The target is a density of 4.7 g/cm³, within 0.4 g/cm³, and the candidates are 11 crystals of space group Ia-3. Calculations with PBE in VASP are run for one candidate after another. The candidates are listed below together with their mean atomic mass, which does not need to be calculated.

| candidate | mean atomic mass (u) |
|---|---|
| Ca | 40.1 |
| Ta2N3 | 80.8 |
| Bi | 209.0 |
| Ir | 192.2 |
| Si | 28.1 |
| Ga | 69.7 |
| P | 31.0 |
| Na | 23.0 |
| Cd | 112.4 |
| As | 74.9 |
| Ag | 107.9 |

In earlier results for crystals of space group Ia-3, the density mostly rises with the mean atomic mass, so that a higher mean atomic mass goes with a higher density. The candidates are chosen accordingly.

The first calculation is for Ta2N3. Its density comes out as 11.4 g/cm³.

The result is above the target. The search therefore moves to a crystal with a lower mean atomic mass, Na (23.0 u), which gives 0.9 g/cm³.

From the last two points, a straight line predicts a mean atomic mass of roughly 43.9 u. The nearest remaining crystal is Ca, with 40.1 u. It yields 1.3 g/cm³.

To bring the value up, the next candidate should have a higher mean atomic mass. The choice is As, at 74.9 u, which gives 4.9 g/cm³.

That meets the target of 4.7 g/cm³ within the tolerance, and the search stops after four runs.